ZnO (zinc blende): the strain along [111] under uniaxial stress that gives a phonon-limited electron mobility at 300 K along the stress of 292.4 cm²/(V s) within 3.0 cm²/(V s) is sought. Each run uses PBEsol in Quantum ESPRESSO 7.5. For the mobility, the bands were fitted to HSE06 in VASP, and the electron–phonon couplings come from a GGA in Quantum ESPRESSO. We can compute at -4.5, -3, -1.5 and 0 %, and at no setting in between.

The starting run, at 0 %, yields 310.7 cm²/(V s).

Too high on the first run, which already used an extreme setting. The search can only continue on the opposite side. -3 % gives 271.4 cm²/(V s).

Drawing a line through the last two results gives about -1.4 %. At -1.5 % the result is 292.9 cm²/(V s).

This is within tolerance of the target, so the search ends.